Target: a density of states near the Fermi level of 0.60 states/eV per atom for Ti2WMoSi4 (Pmm2), within 0.01 states/eV per atom, reached by adjusting the share of Si replaced by Sb. Each run is a PBEsol calculation in GPAW. The crystal structures had been relaxed with a different method, r2SCAN, before these calculations. Calculations are possible at 0, 6.25, 12.5 and 25 % and at no other setting.

A first run at 0 % gives 0.46 states/eV per atom.

The result from the first run, made at one end of the settings, is too low. The search is thus confined to one side, and 6.25 % follows. The value obtained is 0.51 states/eV per atom.

A straight line through the two latest results meets the target at about 17.5 %. The setting 12.5 % is taken as nearest and gives 0.55 states/eV per atom.

The last two runs, joined by a straight line, point to about 20.3 %. At 25 %, the nearest available, 0.60 states/eV per atom is obtained.

This is close enough to the target. The search was completed in four runs.